Which of 9 films that contain tungsten has a density of states near the Fermi level of 0.39 states/eV per atom, within 0.02 states/eV per atom? To find out, the density of states near the Fermi level was calculated for one candidate after another with LDA in VASP 6.6.1. The following table shows the mean nearest-neighbour distance of each candidate, which was obtained in earlier calculations.

```
candidate	crystal structure	film	mean nearest-neighbour distance (Å)
TaWN2(11-20)	P3m1	7.5 Å	1.99
WMoN2(100)	Pnnm	4.9 Å	2.07
VWO4(010)	Cmmm	13.5 Å	1.90
Al2W(100)	Cmmm	3.7 Å	2.60
W4P3C(100)	–	11 Å, C at the surface	2.32
TiWO4(100)	I-4m2	5.8 Å	1.86
TiTaW2(010)	Cmm2	9.0 Å	2.68
W3Mo3Ge4P2(10-10)	–	8 Å, P at the surface	2.47
WMo4(110)	I4/m	9.9 Å	2.61
```

Previous results indicate that, for films that contain tungsten, those with a larger mean nearest-neighbour distance tend to have a higher density of states near the Fermi level as well. I used this to select the candidates.

The calculation for TaWN2(11-20), the first candidate, gives 0.47 states/eV per atom.

The value is above the target, so the next candidate has a smaller mean nearest-neighbour distance. This is VWO4(010) (1.90 Å), which gives 0.58 states/eV per atom.

For VWO4(010) the value went the wrong way, which shows that the mean nearest-neighbour distance does not decide everything. The search carries on from here. Since the result is too high, I moved to TiWO4(100), whose mean nearest-neighbour distance is smaller at 1.86 Å, and this gives 0.39 states/eV per atom.

The result is within the tolerance of the target, which means this is the crystal being looked for. The search took three runs.